Candidates from 13 films with (110) faces are calculated one by one with PBEsol in VASP until one has an electron affinity of 4.5 eV within 0.1 eV.

Previously calculated band gaps of the candidates are given in the table below.

```
candidate       crystal structure                    film  band gap (eV)
Hg2TeSe(110)               Pmc2_1                   3.9 Å          0.911
CdSnP2(110)                 I-42d                   6.3 Å          0.419
Mg2ZnSnO4(110)               I4mm                   8.7 Å          1.986
RbInS2(110)                 I-42d                   5.2 Å          2.701
HfTiO4(110)              I4_1/amd                   4.8 Å          3.161
YInP2(110)                      –   8 Å, Y at the surface          0.510
LiAgCl2(110)                    –  7 Å, Ag at the surface          1.960
BeSiAs2(110)                I-42d                  11.3 Å          0.337
CsKS(110)            half-Heusler                   8.2 Å          1.671
NaLaS2(110)              I4_1/amd                   8.1 Å          2.403
CuInS2(110)                 I-42d                   7.8 Å          0.741
Rb2IBr(110)                P4/mmm                  17.7 Å          3.985
Al5B2N7(110)                    –  11 Å, B at the surface          1.203
```

Among films with (110) faces, a larger band gap has mostly gone with a smaller electron affinity in earlier results. The choice is guided by this.

The first candidate, CsKS(110), gives 1.6 eV. Being too low, the result calls for a smaller band gap. BeSiAs2(110), with 0.337 eV, gives 4.8 eV. A straight line through the last two points gives a band gap of about 0.462 eV. We take CdSnP2(110), whose band gap of 0.419 eV is nearest among those left, and obtain 4.9 eV. The result for CdSnP2(110) runs against the rule of thumb and lies further from the target, so more than the band gap matters. We continue. A larger band gap should lower the result, so CuInS2(110) (0.741 eV) is calculated next, giving 4.4 eV. This is the crystal sought, and the search ends.